Let us ask at what biaxial strain in the (0001) plane the density of B2PN (P3m1) equals 3.212 g/cm³, allowing a tolerance of 0.008 g/cm³. The answer comes from calculations with PBE, made in GPAW. Only a discrete set of settings can be examined here, namely -1.5, -0.75, 0, +0.75 and +1.5 %.

At 0 %, the starting point, the result is 3.120 g/cm³. The value so far is too low. Since stretching a crystal usually lowers its density, the next setting lies on the side that corrects this, and it is -0.75 %. It gives 3.163 g/cm³. A straight line through the last two runs reaches the target at about -1.60 %. The nearest setting available is -1.5 %, which gives 3.207 g/cm³. That is within the tolerance, and the search stops here.